We want to find, among 14 crystals of space group Imm2, one with a mean nearest-neighbour distance of 2.104 Å, give or take 0.030 Å. I calculate the mean nearest-neighbour distance with PBEsol in VASP for one candidate after the other.

Below, each candidate is listed with its mean atomic mass, which was known beforehand.

```
candidate,mean atomic mass (u)
GaIn2P3,65.38
CsTlP2S6,59.16
Hf2NbCN2,81.65
YAl3InN5,35.47
ZrHfTaN3,82.11
NaLaHf2O6,61.49
MgPb2SeS2,96.97
Ta2W2Si7Ge,83.23
TiSiGeSnO8,32.94
Ge2Sn3C,85.57
TaSnTe2S2,103.16
VNiPt,101.57
NbMo,94.43
Mg2ZnBe2O5,21.20
```

Among crystals of space group Imm2, a higher mean atomic mass has mostly gone with a larger mean nearest-neighbour distance in earlier results. That helped decide which candidate to try.

1. The first calculation, for CsTlP2S6, gave 2.292 Å.
2. That is too high, so the next candidate has a lower mean atomic mass: YAl3InN5, with 35.47 u. It gave 2.084 Å.

That matches the target of 2.104 Å within the tolerance, so this is the crystal I was looking for. It took two runs to find it.